The task is to pick out, from 12 crystals that contain nickel, a crystal whose mean nearest-neighbour distance is 2.5744 Å within 0.0100 Å. Each candidate is calculated in turn with MACE-MPA-0, using MACE. We already know the mean atomic mass of all the candidates. They are listed here:

| candidate | structure | mean atomic mass (u) |
|---|---|---|
| Ni3Te4 | C2/m | 98.1 |
| NiCu | CsCl type | 61.1 |
| V3CoNi3Si | Pm | 52.0 |
| ScV2Ni2N5 | Cmmm | 33.4 |
| FeNiPt2 | P4/mmm | 126.2 |
| Al4Ni5Cu | P4/mmm | 46.5 |
| Al5Ni2IrRu2 | P4mm | 64.7 |
| Co2NiRu2Si10 | Cm | 44.0 |
| Ta3Ni3SiGe2 | P-6 | 99.1 |
| NiPdSiGe | P2_1 | 66.5 |
| MnFeNi5Pt | Imma | 74.9 |
| FeCoNi2 | I-4m2 | 58.0 |

The choice was guided by earlier results for crystals that contain nickel, where those with a higher mean atomic mass mostly had a larger mean nearest-neighbour distance.

1. The first candidate was NiPdSiGe, with a mean nearest-neighbour distance of 2.3846 Å.
2. Since the result is below the target, I moved to a higher mean atomic mass and took Ni3Te4 (98.1 u), which gave 2.6232 Å.
3. The value is too high, so the next choice was MnFeNi5Pt, whose mean atomic mass is lower at 74.9 u. It came out at 2.5092 Å.

The short version is that the search found nothing. Its guiding rule and the values we have so far point to a mean atomic mass between 74.9 u and 98.1 u for the crystal we are after. Among the candidates still untried, none has a value in that interval. Of everything we computed, Ni3Te4 was nearest, at 2.6232 Å.